Adjusting the mean nearest-neighbour distance of MoSeS (single layer) by varying the biaxial strain in its plane

In this example we ask at which biaxial strain in its plane the mean nearest-neighbour distance of MoSeS (single layer) reaches 2.460 Å, within 0.001 Å. We answer the question with calculations using r2SCAN in VASP 6.6.1. In the present case, a calculation can be run at 0, +1, +2 and +3 % only.

Our starting point is 0 %, which gives 2.451 Å.

The value so far is too low. We know that stretching a crystal usually moves its atoms apart, so the next setting to try is +2 %. It gives 2.467 Å.

A straight line through the last two results reaches the target at about +1.1 %. The nearest available setting is +1 %, which gives 2.459 Å.

Since this value is close enough to the target of 2.460 Å, the search is complete. It took three runs.